We searched 10 crystals of space group P4/mmm for one with a formation energy of -2.2072 eV/atom, to within 0.1000 eV/atom. Candidates were calculated one after the other with WC in SIESTA. The following table gives the known mean atomic mass of each candidate.

| candidate | mean atomic mass (u) |
|---|---|
| Ba2SnPbO6 | 69.7 |
| YScN2 | 40.5 |
| La2GePbO6 | 65.4 |
| Cs2LiGaI6 | 110.4 |
| Al2CoCu | 44.1 |
| Zr3HfN4 | 63.5 |
| CsPbBr2Cl | 107.1 |
| Ba2TiVO6 | 46.9 |
| Pb2TeSe | 155.2 |
| SrMgF4 | 31.3 |

Earlier results for crystals of space group P4/mmm show that those with a higher mean atomic mass mostly have a higher formation energy. We use this to guide the choice of candidates. The search begins with Ba2SnPbO6. Its formation energy is -2.0439 eV/atom. Since the result is too high, we moved to a lower mean atomic mass and calculated Zr3HfN4 (63.5 u), obtaining -2.1650 eV/atom. That matches the target of -2.2072 eV/atom, so this is the crystal sought, found after two runs.